Which of the crystals of space group Pnma reaches a target minimum direct gap

We search 11 crystals of space group Pnma for one with a minimum direct gap of 2.55 eV within 0.10 eV, calculating the minimum direct gap with LAK in VASP 6.6.1 for one candidate at a time. We use crystal structures that were previously relaxed with r2SCAN.

Each candidate's mean atomic mass, known in advance, appears in the table below.

```
candidate	mean atomic mass (u)
TiO2	26.6
BaO2	56.4
TlPbCl3	103.6
FeSb2S4	61.1
TlAgSe	130.4
PbF2	81.7
Li3VO4	17.0
TlAgTe	146.6
SnS	75.4
Ba2CdSe3	104.0
CaTiO3	27.2
```

The choice follows a trend from earlier results for crystals of space group Pnma: those with a higher mean atomic mass mostly show a smaller minimum direct gap.

The first candidate, CaTiO3, gives 3.07 eV. Since the result is too high, the next candidate has a higher mean atomic mass. For BaO2 (56.4 u), we obtain 4.15 eV. Contrary to the rule of thumb, BaO2 lands further from the target, which shows that mean atomic mass is not all that counts. The search goes on. Being above the target, this points to a crystal with a higher mean atomic mass, and TlPbCl3, at 103.6 u, yields 3.65 eV. The value exceeds the target, and we choose TlAgSe, whose mean atomic mass is higher at 130.4 u. It gives 1.14 eV. The straight line through the last two results meets the target at a mean atomic mass of about 115.3 u, so Ba2CdSe3, with 104.0 u, comes next. It gives 2.51 eV. This crystal is the one sought, and the search ends.